# Finding a specified degree of spin polarisation near the Fermi level among crystals that contain cobalt

We look for a crystal among 12 crystals that contain cobalt whose degree of spin polarisation near the Fermi level is 60.8 %, to within 3.0 %. Each candidate is calculated separately with AM05, using Quantum ESPRESSO 7.5. The crystal structures had been relaxed with PBE before these calculations.

Before the search, the mean atomic mass of each candidate is available. The values are these:

| candidate | mean atomic mass (u) |
|---|---|
| Fe3Co (Cu3Au type) | 57 |
| LuCoNiO4 (R3m) | 51 |
| Co3Rh (R-3m) | 70 |
| Co3Cu2 (P3m1) | 61 |
| TiTaCo (P3m1) | 96 |
| Fe3CoB4 (Imm2) | 34 |
| Co3Pd (R-3m) | 71 |
| TaCrCo (P3m1) | 97 |
| Fe2CoNi2Pt3 (Pmm2) | 109 |
| CoNiSi2 (Pmm2) | 43 |
| FeCoB2 (Pmn2_1) | 34 |
| Co6WMo (P-6m2) | 79 |

The choice is guided by earlier results for crystals that contain cobalt. In those, crystals with a higher mean atomic mass mostly show a lower degree of spin polarisation near the Fermi level.

We start with TiTaCo and obtain a degree of spin polarisation near the Fermi level of 13.1 %.

We are below the target and go to a lower mean atomic mass: the calculation for LuCoNiO4, with a mean atomic mass of 51 u, yields 76.5 %.

From a linear estimate through the two most recent results, the target should lie at a mean atomic mass of about 62 u. The next candidate is Co3Cu2, with 61 u, and it gives 60.6 %.

This value matches the target of 60.8 %, so the crystal is the one sought, and we stop here.